The volume per atom of Zr2Hf2CN3 (R-3m) depends on the biaxial strain in the (0001) plane. Which biaxial strain in the (0001) plane gives 11.92 Å³, within 0.04 Å³? PBE calculations in Quantum ESPRESSO are used to find out. Runs are available only at -1.5, 0, +1.5 and +3 %.

At 0 %, the first run gives 12.18 Å³. The value so far is too high. Since stretching a crystal usually gives it more volume, the next setting is −1.5 %. It gives 11.94 Å³. This meets the target of 11.92 Å³. No further runs.